For AlB7N8 (Fmm2), the question was which pressure would bring the lattice parameter a to 5.185 Å, within 0.001 Å. Runs with PBE+D3(BJ) in VASP 6.6.1 were made to settle it. The available settings were 0, 0.5, 1 and 2 GPa, and no calculations were made between or beyond them.

A first run was made at 2 GPa. It gave 5.177 Å. At this stage the value was too low. It is known that pressure usually shortens the lattice parameters. The search therefore continued with 1 GPa, and the result was 5.182 Å. Treating the last two results as lying on a straight line gave an estimate of about 0.40 GPa, so the next run was made at 0.5 GPa, yielding 5.185 Å. This was within the tolerance of the target, and the search ended after three runs.

All runs from this exercise are collected in the following table in the order in which they were made.

\begin{tabular}{lr}
\hline
pressure (GPa) & a (Å) \\
\hline
2 & 5.177 \\
1 & 5.182 \\
0.5 & 5.185 \\
\hline
\end{tabular}